## Finding the pressure that gives CO2 (Pa-3) a chosen maximum zone-centre phonon frequency without LO shift

For CO2 (Pa-3), we look for the pressure that gives a maximum zone-centre phonon frequency without LO shift of 2467.3 cm⁻¹, to within 1.0 cm⁻¹. Each run is an HSE06+D3 calculation in VASP. The choice is restricted to 0, 1, 2 and 4 GPa, since these are the only settings at which a run can be made.

We begin at 4 GPa and obtain 2477.6 cm⁻¹. An extreme setting was used first, and it produced a value above what we want. The search can only go one way from there. The next run, with 2 GPa, gives 2467.4 cm⁻¹. This meets the tolerance, and no further runs are needed.